Which thickness of a film with (11-20) faces brings the ionisation energy of Al4BiSbAs2 (R3m) to 5.2 eV within 0.1 eV? Runs with PBE in VASP answer this. The available settings are 4.3, 6.4, 8.5 and 10.7 Å. No other settings can be run.

First run: 8.5 Å, giving 4.8 eV.

That is too low. We need a second point to see the trend and choose 4.3 Å. The result is 5.2 eV. The result meets the tolerance. We stop here.